At which strain along [001] under uniaxial stress does the density of CaSe2 (I4/mmm) equal 4.23 g/cm³, within 0.01 g/cm³? Calculations with PBE+D3(BJ) in Quantum ESPRESSO settle it. Only 0, +1, +2 and +3 % can be used. Other settings are not available for runs.

First run: at 0 %, the value is 4.36 g/cm³. The value so far is too high. It is known that stretching a crystal usually lowers its density. The next setting is therefore +1 %. It gives 4.32 g/cm³.

A linear estimate from the last two runs points to about +3.2 %. The closest setting that can be used is +3 %. The result there is 4.23 g/cm³. This is within the tolerance. The search ends.